Finding the biaxial strain in the (001) plane at which MnAl6 (Cmcm) reaches a wanted density

At which biaxial strain in the (001) plane does the density of MnAl6 (Cmcm) reach 3.411 g/cm³, within 0.006 g/cm³? We answer this with PET-OMAD-S calculations in UPET. Runs can be performed at 0, +0.75, +1.5 and +2.25 %, but not at any intermediate setting.

Starting at +0.75 %, we obtain 3.400 g/cm³. The value we have is too low, and stretching a crystal usually lowers its density. This places the next run at 0 %, which returns 3.432 g/cm³. No available setting meets the tolerance. The neighbours 0 % and +0.75 % bracket the target of 3.411 g/cm³, and +0.75 % comes closest at 3.400 g/cm³. Linear interpolation puts the target near +0.49 %.